The question is at which thickness of a film with (110) faces the ionisation energy of BN (zinc blende) reaches 6.645 eV, within 0.009 eV. Calculations with PBE in VASP answer it. Only the settings 5.1, 6.4, 7.7 and 9 Å are available for runs.

Starting at 5.1 Å gives a value of 6.465 eV. The first setting tried was the outermost one available. The value it produced was too low. Only one direction is left open. The next run uses 6.4 Å and returns 6.523 eV.

The direction was right, the step too short. A run at 7.7 Å goes further. The result is 6.574 eV. The trend is right but incomplete. The run at 9 Å, further along, gives 6.649 eV. The result matches the target of 6.645 eV within the tolerance. The search stops after four runs.